Using r2SCAN+SOC in the unnamed plane-wave code, we searched among 13 crystals that contain selenium for one whose density is 7.2 g/cm³, allowing a deviation of 0.1 g/cm³, and calculated the candidates one by one. Below, each candidate appears with its mean atomic mass, which was available from the outset.

```
candidate       structure  mean atomic mass (u)
AlWSe2S2             Cmmm                 72.15
SnPbSe2              R-3m                120.96
Li2Se        antifluorite                 30.95
TlAgSe               Pnma                130.41
MgCdSe2             P-3m1                 73.66
BeCu2SiSeS3            Cm                 42.42
Hg6Te3SeS2           P31m                144.12
Zr2TeSe              Amm2                 97.25
AlIn3Se4            Pm-3m                 85.92
BeCdHgSe3            P3m1                 93.15
CdPb2Te2Se          P-3m1                143.50
CuSbSe2              R-3m                 85.81
MgCu2SiSe4          I-42m                 61.92
```

The selection was guided by the trend seen earlier for crystals that contain selenium, in which a higher mean atomic mass mostly comes with a higher density.

1. Our starting point was TlAgSe, for which the calculation gave 8.8 g/cm³.
2. That was higher than wanted, so the search continued with BeCdHgSe3, which has a lower mean atomic mass at 93.15 u. Its result was 6.2 g/cm³.
3. From a linear estimate based on the last two results we expected the target near a mean atomic mass of 107.48 u, so we took Zr2TeSe, the closest remaining candidate at 97.25 u, and obtained 7.3 g/cm³.

The search therefore stopped with this crystal as the one being looked for.